### HfWO4 (P4/mmm): adjusting biaxial strain in the (110) plane to reach a given density of states near the Fermi level

At what biaxial strain in the (110) plane does HfWO4 (P4/mmm) have a density of states near the Fermi level of 0.83 states/eV per atom, to within 0.01 states/eV per atom? I find out with calculations in VASP, using PBEsol. For this question I am restricted to runs at 0, +1, +2 and +3 %.

A first calculation at 0 % yields 0.69 states/eV per atom. The first run used a setting at one end of the available range, and its result was too low. Only the settings on one side of it are left, so I run +2 % next. It gives 0.80 states/eV per atom.

A linear estimate from the last two runs puts the target near +2.5 %. I run at +3 %, the closest available setting, and get 0.84 states/eV per atom. The result falls inside the tolerance, and I stop the search at this point.